Which of the 8 crystals of space group P4/mmm has a Debye temperature of 585.35 K, within 10.00 K? To answer this, candidates were calculated one after another with r2SCAN in VASP. For each candidate the mean atomic mass is already available, and the values are listed below.

```
candidate	mean atomic mass (u)
ZrHfC2	73.4
WS2O	66.0
NiPt	126.9
Pt2SeS	125.3
SrCdO2	58.0
ZrAlC2	35.6
KLaSn2O6	51.1
Ba2ZrTiO6	51.0
```

For crystals of space group P4/mmm, previous calculations indicate that those with a higher mean atomic mass mostly have a lower Debye temperature, and the next candidate was chosen on this basis. The first candidate, KLaSn2O6, gave a Debye temperature of 540.18 K. The result lies below the target. The next candidate, ZrAlC2, has a lower mean atomic mass (35.6 u) and gave 675.29 K. Linear estimation from the two most recent results points to a mean atomic mass of about 45.9 u. Among the remaining crystals, Ba2ZrTiO6, with 51.0 u, is closest and gave 580.73 K. As the value lies within the tolerance, this is the crystal sought, found after three runs.